This brief looks for the pressure at which AlSb (R-3m) has a density of 5.665 g/cm³, to within 0.020 g/cm³. The calculations use TPSS and are run with VASP. For reference, the available settings are 0, 2, 4 and 6 GPa, and no others.

A first run is made at 0 GPa. The result is 5.482 g/cm³. A value that is too low calls for a change of setting, and pressure raises the density. The next choice is 2 GPa, with a result of 5.658 g/cm³. The value is now close enough to 5.665 g/cm³, and the search ends after two runs.